We wish to determine the biaxial strain in the (0001) plane that brings the density of TiSn2Se3S3 (P3m1) to 5.098 g/cm³, to within 0.008 g/cm³. The calculations are made in GPAW with r2SCAN+D3(BJ). The calculations can be carried out only at the following settings: -2.4, -1.6, -0.8 and 0 %.

To begin with, we try 0 %, and the result is 4.934 g/cm³. Our result is too low, and we use what is known to decide the next step. As stretching a crystal usually lowers its density, the appropriate setting is −0.8 %. With it we obtain 4.986 g/cm³. If we draw a straight line through the last two runs, it meets the target at roughly −2.52 %. We therefore take the nearest available setting, −2.4 %, and obtain 5.096 g/cm³. The value agrees with the target of 5.098 g/cm³ within the tolerance, which concludes the search after three runs.